Task: among 9 cadmium-doped crystals, find one with a substitution energy of 1.6 eV ± 0.1 eV. Each candidate is calculated separately with PBE in VASP 6.6.1.

The candidates and their distances to the site's neighbours, as obtained in earlier calculations:

\begin{tabular}{lrrr}
\hline
candidate & crystal structure & defect & mean distance to neighbours (Å) \\
\hline
Ta2Ag2Te3S3 & Amm2 & Cd-doped, cell of 30 atoms & 2.671 \\
LiTlPd2 & I4/mmm & Cd-doped, cell of 32 atoms & 2.847 \\
BaHg & CsCl type & Cd-doped, cell of 32 atoms & 3.666 \\
In2AsP & R3m & Cd-doped, +3\% biaxial strain in the (0001) plane, cell of 28 atoms & 2.666 \\
Al3GaAsP3 & Pmm2 & Cd-doped, cell of 32 atoms & 2.550 \\
AlInSbP & P3m1 & Cd-doped, cell of 36 atoms & 2.700 \\
NaLi7O4 & P-43m & Cd-doped, cell of 48 atoms & 2.428 \\
NaLiN2O6 & R-3 & Cd-doped, cell of 40 atoms & 2.348 \\
AlGa & Aem2 & Cd-doped, cell of 32 atoms & 2.822 \\
\hline
\end{tabular}

In earlier results for cadmium-doped crystals, distances to the site's neighbours and substitution energies mostly move in opposite directions: a larger distance to the site's neighbours, a lower substitution energy. The selection follows this trend. The calculation for Cd-doped NaLiN2O6, the first candidate, yields 3.4 eV. Above the target. Next is Cd-doped LiTlPd2, whose distance to the site's neighbours is larger at 2.847 Å, with a result of -0.3 eV. A straight line through the last two results puts the target at a distance to the site's neighbours of about 2.591 Å. Nearest among the rest is Cd-doped Al3GaAsP3 (2.550 Å), which gives 1.6 eV. The crystal fits the target 1.6 eV. The search is finished.